# Setting the mean nearest-neighbour distance of MgGeO3 (Cmcm) through the choice of biaxial strain in the (010) plane

For MgGeO3 (Cmcm), the biaxial strain in the (010) plane giving a mean nearest-neighbour distance of 1.9444 Å within 0.0020 Å is located with PBEsol calculations in the unnamed plane-wave code. Calculations are available only at -2, -1, 0, +1 and +2 %.

A first run at -2 % gives 1.9203 Å. The current value is too low, and stretching a crystal usually moves its atoms apart. Accordingly, 0 % is tried next and yields 1.9360 Å. A linear estimate from the last two runs puts the target at about +1.1 %. The nearest setting available is +1 %, which gives 1.9439 Å. The target of 1.9444 Å is thus met within tolerance, after three runs.

The runs described above are summarized in the following table, in order of execution.

```
strain (%)  mean nearest-neighbour distance (Å)
-2                                       1.9203
0                                        1.9360
1                                        1.9439
```